Finding the pressure at which NaHf2BiO6 (P4/mmm) reaches a set mean nearest-neighbour distance

I want the pressure that brings the mean nearest-neighbour distance of NaHf2BiO6 (P4/mmm) to 2.177 Å, within 0.003 Å, and I find it through PBEsol calculations in GPAW. In this workflow I am limited to the settings 0, 5, 10 and 20 GPa.

I start at 20 GPa, which gives 2.130 Å. At this point the result was too low. It is known that pressure usually brings the atoms closer together, so the next run used 10 GPa and gave 2.161 Å.

From the last two runs, a linear estimate gives roughly 4.8 GPa. I use 5 GPa, as close as the settings allow, and get 2.178 Å. This result is close enough to the target of 2.177 Å, and I end the search after three runs.

The table below lists every run described above, in the order I made them.

```
pressure (GPa)  mean nearest-neighbour distance (Å)
20                                            2.130
10                                            2.161
5                                             2.178
```